We search for the biaxial strain in the (0001) plane that brings the strain normal to the plane of Ca3WO6 (R-3) to -2.27 % within 0.20 %, using r2SCAN in VASP 6.6.1. We can run calculations only at -2, -1, +1 and +2 %.

The search begins at +1 %, which gives -1.07 %.

The current result is too high, and a crystal that is stretched in a plane usually gets thinner across it. The search therefore tries +2 % next and obtains -2.15 %. This is close enough to -2.27 % to meet the tolerance, so no further runs follow.